Which of 11 crystals that contain silicon has a minimum direct gap of 2.5 eV, within 0.2 eV? Candidates are calculated one at a time with PBE0 in the unnamed code. Geometries were relaxed with PBE in a preceding step.

Candidates and their known mean atomic mass:

| candidate | mean atomic mass (u) |
|---|---|
| SiSn (R3m) | 73.4 |
| Si3N4 (P31c) | 20.0 |
| K2BaSi4 (Ima2) | 46.8 |
| SnSiO4 (Cmmm) | 35.1 |
| Sc2Si3N4O3 (P-42_1m) | 23.2 |
| MgSi2SnO7 (C2) | 28.3 |
| HfSi4C5 (P3m1) | 35.1 |
| Lu2Si3N4O3 (P-42_1m) | 44.9 |
| WSi2 (P6_422) | 80.0 |
| SiGeO4 (Cmmm) | 27.5 |
| HfSiO4 (I4_1/amd) | 45.1 |

In earlier results on crystals that contain silicon, mean atomic masses and minimum direct gaps mostly move in opposite directions, a higher mean atomic mass going with a smaller minimum direct gap. The search relies on this.

SnSiO4 comes first and gives 4.4 eV. This is too high, so the next candidate has a higher mean atomic mass: K2BaSi4, with 46.8 u. It gives 2.4 eV. The search stops here, since this crystal matches 2.5 eV.